Setting the density of Ti3Nb2N5 (I4/mmm) by strain along [100] under uniaxial stress

At which strain along [100] under uniaxial stress does the density of Ti3Nb2N5 (I4/mmm) reach 6.74 g/cm³, within 0.01 g/cm³? LDA calculations in SIESTA are used to find out. Runs are available only at 0, +1, +2 and +3 %.

The search starts at 0 %, where the value is 6.83 g/cm³. Because stretching a crystal usually lowers its density, a value that is too high calls for a move toward +2 %. That run gives 6.77 g/cm³. A straight line through the last two runs reaches the target at about +3.0 %. The nearest available setting, +3 %, gives 6.74 g/cm³. The search is complete after three runs, since this value is within the tolerance.

All runs are collected in the following table, in the order of calculation.

| strain (%) | density (g/cm³) |
|---|---|
| 0 | 6.83 |
| 2 | 6.77 |
| 3 | 6.74 |